Screening films that contain magnesium for a set value of electron affinity

Which of 8 films that contain magnesium has an electron affinity of 1.70 eV, within 0.07 eV? The electron affinity is calculated with r2SCAN+D4 in VASP, one candidate at a time. The crystal structures were relaxed beforehand with r2SCAN.

The band gap of each candidate is known from earlier calculations and is listed below.

```json
[
  {"candidate": "MgO(110)", "crystal structure": "rock salt", "film": "14.9 Å", "band gap (eV)": 2.724},
  {"candidate": "MgSb2O6(100)", "crystal structure": "P4_2/mnm", "film": "7.0 Å", "band gap (eV)": 2.367},
  {"candidate": "BaMgC2O6(11-20)", "crystal structure": "R-3m", "film": "10.1 Å", "band gap (eV)": 4.443},
  {"candidate": "MgCdS2(11-20)", "crystal structure": "R3m", "film": "8.1 Å", "band gap (eV)": 2.903},
  {"candidate": "MgTe(11-20)", "crystal structure": "wurtzite", "film": "13.8 Å", "band gap (eV)": 3.281},
  {"candidate": "MgS2(11-20)", "crystal structure": "R-3m", "film": "3.9 Å", "band gap (eV)": 2.119},
  {"candidate": "MgH2(001)", "crystal structure": "rutile", "film": "13.5 Å", "band gap (eV)": 3.950},
  {"candidate": "NaMgSb(101)", "crystal structure": "P4/nmm", "film": "11.8 Å", "band gap (eV)": 0.920}
]
```

Previous results for films that contain magnesium relate the two properties. Those with a larger band gap mostly have a smaller electron affinity, and this directs the choice.

1. The first candidate is MgTe(11-20). Its electron affinity comes out as 2.88 eV.
2. This is too high, so a crystal with a larger band gap is next: MgH2(001), with 3.950 eV. It gives 1.67 eV.

This crystal fulfils the condition. The search ends after two runs.